Sought: the pressure at which the lattice parameter a of AlGa3P4 (Amm2) reaches 3.8550 Å, within 0.0040 Å. This is answered by calculations with rSCAN in GPAW. Calculations are possible at 0, 1.5, 3, 4.5 and 6 GPa and at no other setting.

A first run at 4.5 GPa gives 3.8167 Å.
So far the result is too low. It is known that pressure usually shortens the lattice parameters. The next setting was therefore 1.5 GPa, which gave 3.8534 Å.
With this, the target of 3.8550 Å is matched within the tolerance. The search ends here.